**Target mean nearest-neighbour distance for YNi2B2C (I4/mmm): a search over the pressure**

This section describes how I searched for the pressure at which the mean nearest-neighbour distance of YNi2B2C (I4/mmm) equals 1.835 Å within 0.002 Å, with calculations at the PBE level in Quantum ESPRESSO 7.5. Only 0, 5, 10 and 15 GPa can be used as settings.

Starting at 0 GPa, I obtain 1.860 Å. The value so far is too high. Since pressure usually brings the atoms closer together, I moved to 10 GPa, which gave 1.834 Å.

That is close enough to the target of 1.835 Å, and no further runs were needed. By interpolation between the runs, the value of exactly 1.835 Å corresponds to roughly 9.62 GPa.